Here we search 10 crystals of space group C2/c for a minimum direct gap of 1.1 eV, to within 0.1 eV. Each candidate is calculated in turn with LAK, using VASP. Before these calculations, the crystal structures were relaxed with PBEsol.

For every candidate, the mean atomic mass is known in advance, as the table shows.

```
candidate  mean atomic mass (u)
Pb2TeO5                      78
Pb2TeS5                      88
MgSiO3                       20
LiNbO3                       30
Pb2TeSe5                    117
ScTaO4                       48
AlIn2N3                      50
Ca2TeO5                      36
Sc2AlN3                      26
AlGa2N3                      35
```

In earlier results for crystals of space group C2/c, a smaller minimum direct gap mostly came with a higher mean atomic mass, so the mean atomic mass serves as a guide. The first candidate is AlGa2N3, with a minimum direct gap of 2.5 eV. Too high, so the next pick has a higher mean atomic mass. That is AlIn2N3, at 50 u, and it comes out at 2.1 eV. The last two results, taken on a straight line, suggest a mean atomic mass of roughly 88 u. Nearest to that among the rest is Pb2TeS5 (88 u), giving 1.1 eV. This is the crystal we were looking for, found after three runs.